A screen of crystals that contain sodium for a chosen formation energy

Among 11 crystals that contain sodium, we searched for one with a formation energy of -1.2841 eV/atom, within 0.1000 eV/atom, calculating the formation energy with SevenNet-0 in SevenNet 0.13.0 for one candidate at a time.

Values of the volume per atom from earlier calculations were available for all candidates and are given below.

```
candidate       structure  volume per atom (Å³)
RbNaH2O2               Pm                 17.16
Ba3Na2Sr3             R3m                 53.62
NaLiP2F12            R-3m                 13.80
NaMg4Sc             F-43m                 25.48
NaInS              P4/mmm                 28.27
Na2TaSbO6          P2_1/c                 11.94
Na3Ta2AgSb2O12         R3                 12.14
Rb3NaMg4F12         Im-3m                 13.65
NaAlTe2              P3m1                 35.49
Na2SiSnCO7         P2_1/m                 13.83
NaLaZr2O6            Amm2                 14.61
```

For crystals that contain sodium, earlier results indicated that the formation energy was mostly higher when the volume per atom was larger. The choice of candidates followed this trend. The calculation for NaLaZr2O6, the first candidate, yielded -3.1281 eV/atom. To raise the result, we selected NaAlTe2, whose volume per atom of 35.49 Å³ was larger, and obtained -0.5654 eV/atom. A linear estimate based on the last two results gave a volume per atom of about 29.63 Å³. The candidate NaInS, with 28.27 Å³, was closest and resulted in -0.5058 eV/atom. Against the expected tendency, NaInS gave a value further from the target. The volume per atom was therefore not the only factor, and the search went on. To lower the result, we selected RbNaH2O2, whose volume per atom of 17.16 Å³ was smaller, and obtained -1.3055 eV/atom. This value fell within the tolerance, so the crystal was accepted and the search was concluded.